Matching a required density of states near the Fermi level within crystals that contain platinum

The task in this entry is to find, among 11 crystals that contain platinum, one whose density of states near the Fermi level is 0.903 states/eV per atom within 0.030 states/eV per atom. Each candidate is calculated separately with PBEsol in Quantum ESPRESSO.

The following table collects the volumes per atom of the candidates, taken from earlier calculations.

| candidate | structure | volume per atom (Å³) |
|---|---|---|
| Cu2Pt | Immm | 12.65 |
| Fe3PdPt3 | R3 | 13.67 |
| CoCuPt | P3m1 | 12.56 |
| Pt6Si2Pb | P-62m | 15.82 |
| InPt4Sb | C2/m | 19.02 |
| ZnPt | CsCl type | 13.89 |
| PdPt3 | P4/mmm | 14.85 |
| ZnGaAgPt | F-43m | 15.10 |
| InAgPt2 | P4/mmm | 16.29 |
| AlPt | WC type | 14.74 |
| ZnCd2Pt | P4/mmm | 17.13 |

The choice is guided by a trend seen earlier for crystals that contain platinum. Where the volume per atom is larger, the density of states near the Fermi level is mostly lower.

1. The first candidate is ZnPt, and its density of states near the Fermi level comes out as 0.458 states/eV per atom.
2. Too low. I therefore pick CoCuPt, whose volume per atom is smaller at 12.56 Å³, and obtain 0.911 states/eV per atom.

So this is the crystal the search was meant to find.